**Search among point defects in crystals that contain indium for a given change in volume per atom**

Which of 10 point defects in crystals that contain indium has a change in volume per atom within 0.080 % of −0.961 %? Candidates are calculated one by one with GFN1-xTB in tblite 0.8.0. The distance to the site's neighbours of each candidate is known from earlier calculations and is listed below.

```
candidate   crystal structure                                                              defect  mean distance to neighbours (Å)
AlGa2In3P6               P31m                                          Hg-doped, cell of 36 atoms                           2.5839
In2AsP                     Cm                                          Pb-doped, cell of 24 atoms                           2.6841
Ga2InAsP2               I-4m2                                          Te-doped, cell of 30 atoms                           2.6995
Al2GaInP4                  Pm                                          Pb-doped, cell of 32 atoms                           2.6791
Ga3InP4                   R3m  Cd-doped, +3% biaxial strain in the (0001) plane, cell of 32 atoms                           2.6051
In5As2P3                 Imm2                                                              10% Zn                           2.5143
GaInP2                    R3m                                          Cd-doped, cell of 28 atoms                           2.6281
In4AsP3                   R3m                                          Sb-doped, cell of 32 atoms                           2.7734
Ga2InAs2P                P3m1                                                               25% S                           2.5890
GaInN2                  P-4m2   Ge-doped, −2% biaxial strain in the (001) plane, cell of 32 atoms                           1.9312
```

To steer the search, the trend from earlier results for point defects in crystals that contain indium is used. Where the distance to the site's neighbours is larger, the change in volume per atom is mostly larger as well. The first candidate is Hg-doped AlGa2In3P6, with a change in volume per atom of −0.180 %. To bring the value down, In5As2P3 with 10% Zn is calculated next, with a smaller distance to the site's neighbours of 2.5143 Å. It yields −0.992 %. This crystal is the one that was looked for, and the search ends here.